Task: find which of 10 crystals of three elements has a band gap of 4.3 eV within 0.2 eV, calculating the band gap with HSE06 in the unnamed plane-wave code for one candidate at a time. Structures: relaxed with PBEsol before these calculations. Each candidate's mean atomic mass is known beforehand and given below.

```
candidate     structure  mean atomic mass (u)
Mg5Zn3O8            R3m                    28
Mg5Cd2O7           C2/m                    33
HfCrN2            P-6m2                    65
LuCrO3             Pnma                    55
MnCr2O4          spinel                    32
WSiO5                Pm                    42
GaAlAs2            P3m1                    62
Ti3InN            Pm-3m                    54
YCu3Se3             R-3                    74
TiNiSi     half-Heusler                    45
```

Earlier results for crystals of three elements show that those with a higher mean atomic mass mostly have a smaller band gap. This guides the choice.

The first candidate is Mg5Cd2O7, with a band gap of 3.2 eV.

Too low, hence Mg5Zn3O8, with mean atomic mass 28 u, which is lower. It gives 4.2 eV.

This matches 4.3 eV within the tolerance, so this crystal is the one looked for.